Exercise: setting the ionisation energy of ScInSe2 (R3m) by changing the thickness of a film with (11-20) faces

Here the task is to tune the thickness of a film with (11-20) faces until the ionisation energy of ScInSe2 (R3m) is 5.70 eV, within 0.04 eV. The runs are done with r2SCAN in the unnamed code. The settings you can choose from are 3.8, 5.7, 7.6 and 9.6 Å, and nothing in between can be run.

Our first run is at 5.7 Å. The result is 4.96 eV. The value lies below the target, and one run alone does not show the direction. So we also calculate at 3.8 Å and get 5.67 eV. That is close enough to the target of 5.70 eV, and we stop after two runs.